The task is to find, among 11 crystals of space group Pm, a crystal whose band gap is 0.671 eV to within 0.080 eV. The band gap is computed with PBE in CP2K 2026.2, one crystal after another. The crystal structures had been relaxed with PBEsol before these calculations.

As a guide we use the mean atomic mass, known for all candidates and listed below.

| candidate | mean atomic mass (u) |
|---|---|
| Pb4TeSeS2 | 137.44 |
| Mg3CdHgSe4S | 73.39 |
| CdSnH2O4 | 37.14 |
| MgZnCd2O4 | 47.31 |
| AlW2Mo3 | 113.75 |
| HgSiH2O4 | 36.84 |
| Sc2AlGaCd2O8 | 38.53 |
| HfCoSiGe | 84.53 |
| SiGe5Sb8 | 97.52 |
| Al4SbAs2P | 51.31 |
| LiNbBi2O6 | 61.38 |

For crystals of space group Pm, earlier results suggest a simple rule: a higher mean atomic mass usually means a smaller band gap. We let this rule steer the search. Our first candidate, AlW2Mo3, gives 0.000 eV. The result is below target, so HfCoSiGe, with a lower mean atomic mass of 84.53 u, is next. It gives 0.000 eV. As the value falls short of the target, the next candidate is chosen with a lower mean atomic mass. This is Al4SbAs2P (51.31 u), which yields 0.728 eV. The search ends here, since this is the crystal we wanted.